**Searching among crystals of two elements for a crystal with a chosen elastic constant C11**

The aim is to find which of 15 crystals of two elements has an elastic constant C11 of 353 GPa, within 10 GPa, calculating one candidate at a time with BLYP in SIESTA. Earlier calculations already provide volume per atom for all candidates, summarised in this table.

```
candidate	volume per atom (Å³)
WO3 (P4/nmm)	14.771
CoRu (NiAs type)	13.059
ScF3 (ReO3 type)	16.992
SrF2 (fluorite)	17.282
YF3 (ReO3 type)	21.341
AlN (wurtzite)	10.953
ScN (rock salt)	11.866
AlNi (CsCl type)	12.636
YAu (CsCl type)	23.729
TiN (rock salt)	9.984
VIr (P4/mmm)	14.448
InF3 (ReO3 type)	18.827
CaF2 (fluorite)	14.380
Si3N4 (P6_3/m)	10.964
LiMg (CsCl type)	20.462
```

Guiding the choice is a rule from earlier results for crystals of two elements: as volume per atom rises, elastic constant C11 mostly falls.

A first calculation on LiMg yields 36 GPa. Since the result is too low, AlN is chosen next for its smaller volume per atom of 10.953 Å³, and it gives 366 GPa. From the last two results, a straight line points to a volume per atom of about 11.328 Å³. Closest to that is Si3N4, with 10.964 Å³, which gives 391 GPa. The result for Si3N4 moved away from the target, against the rule of thumb, so volume per atom is not all that counts. The search goes on. Since the result is too high, ScN is chosen next for its larger volume per atom of 11.866 Å³, and it gives 351 GPa. Here the result is within the tolerance around the target 353 GPa, so this is the crystal sought.